## Finding a crystal with a set formation energy among crystals that contain zinc

Candidates: 10 crystals that contain zinc. Wanted: a formation energy of -0.306 eV/atom, allowing 0.030 eV/atom. Each is calculated in turn with r2SCAN in the unnamed plane-wave code.

Table of mean nearest-neighbour distances for the candidates, taken from earlier calculations:

```
candidate,mean nearest-neighbour distance (Å)
ZrZn2 (cubic Laves),2.74
ZnBeTe2 (I-42d),2.51
ZnSnSbP (I2_12_12_1),2.51
Zn4Ni2PdPt (Pmmm),2.55
MgZn2S3 (P3m1),2.35
Zn2Cd2SeS3 (P3m1),2.42
Zn2AlCuTe4 (I-42m),2.61
Mg2ZnHgTeS3 (Cm),2.44
ZrZnN2 (P3m1),2.04
SrZnCuGe2 (I-4m2),2.68
```

Past results for crystals that contain zinc: where the mean nearest-neighbour distance is larger, the formation energy is mostly higher too. Choosing candidates on that basis.

First candidate: MgZn2S3, formation energy -1.206 eV/atom. Going to a larger mean nearest-neighbour distance because the value is too low: SrZnCuGe2, mean nearest-neighbour distance 2.68 Å, result -0.427 eV/atom. Linear estimate from the last two results: target near a mean nearest-neighbour distance of 2.73 Å. Closest remaining candidate is ZrZn2 (2.74 Å). Result: -0.326 eV/atom. This is the crystal sought (target -0.306 eV/atom). Search stopped after three runs.